At what share of Al replaced by In is the product of resistivity and mean free path of Al (fcc) equal to 6.8 ×10⁻¹⁶ Ω m², within 0.1 ×10⁻¹⁶ Ω m²? PBEsol calculations in GPAW give the answer. Runs are possible only at the following settings: 0, 25, 50, 75 and 100 %.

A run at 0 % yields 5.0 ×10⁻¹⁶ Ω m². Starting at the extreme setting left a value that is too low. Every remaining setting lies on one side. The next run uses 25 % and gives 5.6 ×10⁻¹⁶ Ω m². The last two results, joined by a straight line, hit the target at about 75 %. A run at 75 %, the nearest setting, gives 6.3 ×10⁻¹⁶ Ω m². The step helped but not enough. Going further, to 100 %, gives 6.8 ×10⁻¹⁶ Ω m². This meets the target of 6.8 ×10⁻¹⁶ Ω m² within the tolerance, and the search ends after four runs.